For ZrHfO4 (P2_1), the biaxial strain in the (010) plane is varied until the density comes to 7.6 g/cm³ within 0.1 g/cm³, with each run calculated by MACE-MPA-0 in MACE. At present, the calculations can be carried out at -1.5, 0, +1.5 and +3 % only.

The search begins at +1.5 %, which gives 7.8 g/cm³. At present the value is too high. Physics tells us that stretching a crystal usually lowers its density, so +3 % comes next. Its result is 7.6 g/cm³. That is close enough to 7.6 g/cm³, and the search stops after two runs.